Question: at which share of Cl replaced by Br does the mean nearest-neighbour distance of NaCl (rock salt) reach 3.021 Å, within 0.008 Å? We answer this with PBE calculations in Quantum ESPRESSO 7.5. Only the settings 0, 25, 50, 75 and 100 % are available for runs.

The search begins at 25 %, with a result of 2.899 Å. This is too low. One run does not show which way to go, so we try 50 % next. It gives 2.941 Å. Drawing a straight line through the last two results gives about 98 %. The next run is at 100 %, the nearest option. The result is 3.021 Å. That is close enough to 3.021 Å. We stop after three runs.